Which of 10 crystals of three elements has a Young's modulus of 71.1 GPa, within 10.0 GPa, is examined here with GFN1-xTB in tblite, the Young's modulus being calculated for one candidate at a time. The volume per atom of each candidate, known from earlier calculations, is listed in the following table.

```
candidate         volume per atom (Å³)
Ag4Br3Cl (Pm-3m)                 24.37
MgGa2O4 (spinel)                 11.03
NbRu3O8 (Cmmm)                   10.69
Al5GaP6 (P31m)                   21.60
Si5Ge2Sn (Pm)                    23.61
B4AsP3 (Amm2)                    12.25
Ga4SbAs3 (Amm2)                  25.33
Si6Ge5Sn (Cm)                    23.62
Ga2AsP (P3m1)                    23.17
SiGe3C4 (Pm-3m)                  10.19
```

In earlier results for crystals of three elements, crystals with a larger volume per atom were mostly found to have a lower Young's modulus, and this was taken into account in choosing the next candidate.

Calculation of B4AsP3 as the first candidate yields 313.2 GPa. The value is too high, and Ga4SbAs3, having a larger volume per atom of 25.33 Å³, is therefore examined. It gives 68.2 GPa. This crystal meets the target within the tolerance and is thus the one being looked for.